Which number of layers brings the minimum direct gap of PbSe (Cmcm) to 1.061 eV, within 0.020 eV, can be answered with rev-vdW-DF2 calculations in VASP, and that is what was done here. The calculations can only be done at 1, 2, 3 and 4 layers, not at values in between.

A first calculation at 3 layers comes out at 0.971 eV.

That is too low, and since a single run does not show which way to go, a second run was made at 4 layers, giving 0.897 eV.

Reversing direction after a step the wrong way, the run at 1 layer gives 1.260 eV.

Since the target falls between the values at 1 layer and 3 layers, 2 layers was chosen as the next point, which yields 1.073 eV.

The result is within the tolerance, which ends the search after four runs.